The aim is to find the share of Sb replaced by As at which Al5GaSb6 (Pm) has a lattice parameter b of 4.2246 Å, to within 0.0200 Å. The runs use SevenNet-l3i5 in SevenNet. The settings available for the runs are 0, 16.7, 50, 83.3 and 100 %, and no others.

Run one is at 83.3 %. It gives 4.1177 Å.

Too low so far. To learn which way to move, we add a run at 16.7 %, which gives 4.3458 Å.

A straight line through the last two runs reaches the target at about 52 %. The nearest available setting is 50 %, which gives 4.2373 Å.

The value lies within the tolerance of the target, so no further runs are needed.

The runs described above are summarized below in the order they were performed.

```
share replaced (%),b (Å)
83.3,4.1177
16.7,4.3458
50,4.2373
```